A search among crystals of space group P4mm for a prescribed density

Which of 11 crystals of space group P4mm has a density of 6.95 g/cm³, within 0.30 g/cm³? The candidates are calculated one by one with PET-OMat-S in UPET.

The table below lists the candidates together with their mean atomic masses, which are already known.

```
candidate   mean atomic mass (u)
MnFeNi3Pd3                 75.77
ScTaGe2Te2                104.39
YScGa2N4                   41.17
FeCoNi3Pd3                 76.26
Co2NiPt                    92.91
Al2CoNi2Ge                 50.49
Co3Cu3Pt2                  94.70
TiGeO3                     33.70
Ti2V2SiGe                  49.72
Cd3CoAgAu3                136.87
Fe3Ni3Pt2                  91.72
```

The choice is guided by earlier results for crystals of space group P4mm, in which those with a higher mean atomic mass mostly also have a higher density.

The search begins with Ti2V2SiGe, which gives 5.55 g/cm³.

This is too low, so a crystal with a higher mean atomic mass is taken next: MnFeNi3Pd3, whose mean atomic mass is 75.77 u. It gives 9.66 g/cm³.

A straight line through the last two results puts the target at a mean atomic mass of about 58.59 u. Al2CoNi2Ge comes nearest among those left, at 50.49 u. It gives 6.90 g/cm³.

Having reached the target after three runs, the search ends with this crystal.